I wanted to find the share of P replaced by As at which AlGa2P3 (I-4m2) has a lattice parameter c of 16.3440 Å (tolerance 0.0300 Å), so I ran VASP with PBEsol at several settings. Runs are possible only at 0, 33.3, 50, 83.3 and 100 %.

My first run, at 100 %, gave 16.9984 Å. The value from my first run was too high, and that run had used the last setting available in that direction. That left one side only, so I tried 50 % and got 16.6507 Å. A straight line through the last two runs reaches the target at about 6 %. The nearest setting I could use was 0 %, and it gave 16.3381 Å. That meets the target: at 0 % the value is 16.3381 Å. It took three runs in all.

Below are all the runs I just described, in the order I made them.

| share replaced (%) | c (Å) |
|---|---|
| 100 | 16.9984 |
| 50 | 16.6507 |
| 0 | 16.3381 |